# A crystal with the wanted band gap among crystals of space group C2 that contain sulfur

The target was a band gap of 1.08 eV, within 0.07 eV. The candidates were 11 crystals of space group C2 that contain sulfur. I calculated one at a time, with LDA in CP2K 2026.2.

Below is what earlier calculations give for the mean nearest-neighbour distance of each candidate.

\begin{tabular}{lr}
\hline
candidate & mean nearest-neighbour distance (Å) \\
\hline
Ga2Ag2SeS3 & 2.34 \\
Mg3ZnSe2S2 & 2.40 \\
Sn2Pb3Te3SeS & 2.98 \\
GaAg2BSe2S2 & 2.14 \\
Al2Ag2SeS3 & 2.32 \\
Ga2Ag2Se3S & 2.37 \\
SnPbSeS & 2.82 \\
MgZn3Se2S2 & 2.35 \\
Sn4Pb6Te6Se3S & 3.01 \\
Ga2Cu2Se3S & 2.30 \\
Cd2SeS & 2.54 \\
\hline
\end{tabular}

Earlier results for crystals of space group C2 that contain sulfur show that those with a larger mean nearest-neighbour distance mostly have a smaller band gap. I used that to pick the next candidate.

The first run was for Ga2Cu2Se3S. It gave a band gap of 0.27 eV.

The result was below the target. So I went to a smaller mean nearest-neighbour distance and chose GaAg2BSe2S2 (2.14 Å). That gave 1.10 eV.

This one fits, so I stopped here.